We determine the pressure at which Co7Cu2Ag3 (P3m1) has a lattice parameter a of 2.6271 Å. The tolerance is 0.0030 Å. Calculations use EAM as implemented in LAMMPS 22 Jul 2025. Calculations are available only at 0, 2.5, 5 and 10 GPa.

Our first run uses 0 GPa and returns 2.6514 Å. The current result is too high. It is known that pressure usually shortens the lattice parameters. This points to 2.5 GPa, which yields 2.6359 Å. The last two runs define a straight line. This line meets the target at about 3.9 GPa. We use 5 GPa, the nearest available setting, and obtain 2.6213 Å. The closest result, 2.6213 Å, comes from 5 GPa. It still lies outside the tolerance. The target of 2.6271 Å lies between the results of the neighbouring settings 2.5 GPa and 5 GPa. A linear interpolation between them gives about 4.0 GPa. No setting therefore satisfies the target.

The full sequence of runs is summarized below.

```
pressure (GPa)   a (Å)
0               2.6514
2.5             2.6359
5               2.6213
```